### Crystals of space group Imm2 screened for a target maximum zone-centre phonon frequency without LO shift

Which of 10 crystals of space group Imm2 has a maximum zone-centre phonon frequency without LO shift of 263.92 cm⁻¹, to within 20.00 cm⁻¹? Candidates are calculated one after another with PET-OMat-S in UPET. For each candidate, the bulk modulus is available from earlier work and appears in the table below.

| candidate | bulk modulus (GPa) |
|---|---|
| MgHg2S3 | 51 |
| Si7Ge3Sn4 | 60 |
| Ta5CrC3N3 | 289 |
| CoRhRu | 208 |
| B3P2N | 191 |
| FeCoPd | 104 |
| Zn4CdTe4Se | 43 |
| Ga3SbAsP | 57 |
| HfWN2 | 301 |
| Ga2BSb2As | 60 |

Earlier results for crystals of space group Imm2 show that those with a higher bulk modulus mostly have a higher maximum zone-centre phonon frequency without LO shift. This trend guides the choice of the next candidate.

Ta5CrC3N3 is taken as the starting candidate, and its maximum zone-centre phonon frequency without LO shift is found to be 753.78 cm⁻¹. That is too high, so the next candidate has a lower bulk modulus: FeCoPd, at 104 GPa. It gives 261.25 cm⁻¹. The result is within the tolerance, and the search ends with this crystal.